Calculations with PBEsol, performed in Quantum ESPRESSO, are used to determine the biaxial strain in the (001) plane at which the in-plane stress of GaP (zinc blende) equals -3.7 GPa to within 0.3 GPa. Calculations are available only at the following settings: -2.4, -1.2, +1.2 and +2.4 %.

A first calculation is made at +2.4 % and returns 3.1 GPa. So far the value is too high. It is known that more stretching needs more tensile stress. The search therefore moves to +1.2 %, and the result is 1.5 GPa.

A straight line through the last two results reaches the target at about -2.7 %. The nearest available setting, -2.4 %, gives -3.7 GPa. This is within the tolerance around the target, and no further runs are needed. The search required three runs in total.